A minimum direct gap of 2.5 eV, within 0.1 eV, is the target for a search among 12 crystals that contain zinc. Each candidate is calculated in turn with BEEF-vdW in VASP.

The volume per atom of each candidate is known from earlier calculations and is listed below.

\begin{tabular}{lrr}
\hline
candidate & structure & volume per atom (Å³) \\
\hline
ZnCd5S6 & P3m1 & 25.573 \\
ZnSnO3 & R3c & 11.874 \\
MgZn3C4N8 & R-3m & 11.193 \\
ZnGa2O4 & spinel & 10.891 \\
ZnBeGe2N4 & I-4 & 10.627 \\
ZnTe & P6\_422 & 27.392 \\
ZnS & P4\_2/mnm & 21.557 \\
ZnCd5Te6 & P3m1 & 36.088 \\
TiZnCu2Se2S2 & Fmm2 & 21.348 \\
Mg2ZnC3N6 & C2/m & 11.215 \\
ZnTe & wurtzite & 30.232 \\
ZnCd5Se6 & P3m1 & 29.462 \\
\hline
\end{tabular}

Earlier results for crystals that contain zinc show that those with a larger volume per atom mostly have a smaller minimum direct gap. For crystals that contain zinc, this is used to guide the choice. A value of 2.2 eV is calculated for the first candidate, ZnS. With the result too low, TiZnCu2Se2S2 is calculated next, as its volume per atom of 21.348 Å³ is smaller. The value obtained is 0.6 eV. The value obtained for TiZnCu2Se2S2 moved in the wrong direction, so the volume per atom alone does not decide the outcome. Further candidates are calculated. As the last value lies below the target, ZnGa2O4, with a smaller volume per atom of 10.891 Å³, follows. It yields 2.5 eV. This crystal is therefore the one sought, and the search ends after three runs.